We look for a crystal with a substitution energy of 4.94 eV, allowing 0.30 eV. There are 11 candidates, all mercury-doped crystals. The calculations use PBE in VASP, one candidate at a time. We already have the distance to the site's neighbours of each candidate from earlier calculations. They are listed below.

\begin{tabular}{lrrr}
\hline
candidate & crystal structure & defect & mean distance to neighbours (Å) \\
\hline
MgCd3 & P6\_3/mmc & Hg-doped, cell of 24 atoms & 3.144 \\
K2NaCl3 & P-3m1 & Hg-doped, cell of 24 atoms & 3.078 \\
ZnO & zinc blende & Hg-doped, cell of 32 atoms & 2.269 \\
GaIn2SbAs2 & P3m1 & Hg-doped, cell of 24 atoms & 2.690 \\
AlGaIn2O6 & R3 & Hg-doped, cell of 40 atoms & 2.306 \\
Al2O3 & C2/m & Hg-doped, cell of 30 atoms & 2.261 \\
Al3GaAsP3 & Pmm2 & Hg-doped, cell of 32 atoms & 2.550 \\
ZnTe & zinc blende & Hg-doped, cell of 32 atoms & 2.839 \\
Al2PN & P3m1 & Hg-doped, cell of 36 atoms & 2.481 \\
GaIn3As4 & R3m & Hg-doped, cell of 32 atoms & 2.651 \\
GaN & zinc blende & Hg-doped, cell of 32 atoms & 2.239 \\
\hline
\end{tabular}

The rule for mercury-doped crystals is simple. A larger distance to the site's neighbours mostly comes with a lower substitution energy. So distance to the site's neighbours guides the search. Start with Hg-doped ZnO. The result is 2.79 eV. That is too low. So a crystal with a smaller distance to the site's neighbours is next: Hg-doped GaN, with 2.239 Å. It gives 4.94 eV. This crystal matches the target. The search ends.